Screening crystals of space group Pnma that contain oxygen for a given volume per atom

Which of 12 crystals of space group Pnma that contain oxygen has a volume per atom of 12.929 Å³, within 0.300 Å³? The volume per atom is calculated with rev-vdW-DF2 in VASP, one candidate at a time.

For each candidate, the mean atomic mass is known in advance. The table lists it.

```
candidate,mean atomic mass (u)
AsPO4,28.3
MgGeO2,32.2
GePbO2,78.0
GeSnO2,55.8
ZnGeO2,42.5
LiCoPO4,23.0
SnSO4,35.8
HgO,108.3
PbHClO,64.9
ScHO2,19.5
MoO3,36.0
MnSeO4,33.0
```

The choice of the next candidate follows a trend from earlier results for crystals of space group Pnma that contain oxygen: where the mean atomic mass is higher, the volume per atom is mostly larger as well.

The search starts with PbHClO, which gives 17.381 Å³. This is too high, so the next candidate has a lower mean atomic mass: ScHO2, with 19.5 u. It gives 9.887 Å³. A straight line through the last two results puts the target at a mean atomic mass of about 37.9 u. Of the remaining candidates, MoO3 comes nearest (36.0 u) and gives 12.771 Å³. With this result inside the tolerance, the crystal is identified and the search is complete after three runs.